Here the search runs over 10 crystals of two elements: the aim is a minimum direct gap of 3.37 eV, within 0.10 eV, and each candidate is calculated on its own with PW91+SOC in FLEUR MaX-R8.1. The structures used here come from an earlier relaxation with PBEsol, a different method from the one used for the values.

The mean atomic mass of each candidate is already known, and is listed below.

```
candidate    structure  mean atomic mass (u)
AgCl         rock salt                  71.7
KI           rock salt                  83.0
GeTe               R3m                 100.1
PtS           P4_2/mmc                 113.6
SnO2            rutile                  50.2
AgI          rock salt                 117.4
CaS          rock salt                  36.1
KF           rock salt                  29.0
AgBr         rock salt                  93.9
BeTe       zinc blende                  68.3
```

Among crystals of two elements, a higher mean atomic mass has usually gone together with a smaller minimum direct gap. That pattern steers the search.

The first candidate is AgBr, with a minimum direct gap of 2.52 eV.

To bring the value up, the next choice has a lower mean atomic mass: AgCl, at 71.7 u, giving 3.16 eV.

Joining the last two results with a straight line gives a mean atomic mass of about 64.4 u for the target, and among the remaining crystals BeTe (68.3 u) lies nearest. Its result is 3.32 eV.

This crystal is the one the search set out to find.